Among 10 crystals of space group Ibam, we look for one with a lattice parameter c within 0.05 Å of 4.66 Å. Calculations with PBE in Quantum ESPRESSO are run for one candidate at a time. Below, each candidate is listed with its mean atomic mass, which is known beforehand.

```
candidate  mean atomic mass (u)
Li3FeN2                   17.45
Rb2MnSe2                  76.76
Na3LiO2                   17.98
Ba2ZnBi2                 151.60
LiAg3O2                   60.42
ZnSiO3                    28.29
MgSiO3                    20.08
CuSiO3                    27.93
Ba2I2O                   108.89
Cs2MnS2                   76.98
```

For crystals of space group Ibam, earlier results show that mean atomic mass and lattice parameter c mostly rise together: a higher mean atomic mass usually means a larger lattice parameter c. The choice follows from this.

1. For the first candidate, CuSiO3, the calculation gives 5.57 Å.
2. Since the value is too high, we choose Li3FeN2, whose mean atomic mass is lower, at 17.45 u. Its result is 4.65 Å.

No further crystals need to be checked, since this one is within the tolerance of the target.